At which strain along [100] under uniaxial stress does the transverse strain of AgMo (Cmmm) reach -0.585 %, within 0.100 %? PBEsol calculations in the unnamed plane-wave code are used to find out. No settings other than -2.4, -1.2, +1.2 and +2.4 % can be run.

A first calculation at -1.2 % returns 0.634 %. The search moves to +1.2 %, because the value is too high and a crystal that is stretched in one direction usually shrinks across it. The result there is -0.583 %. This is within the tolerance, so the search ends after two runs.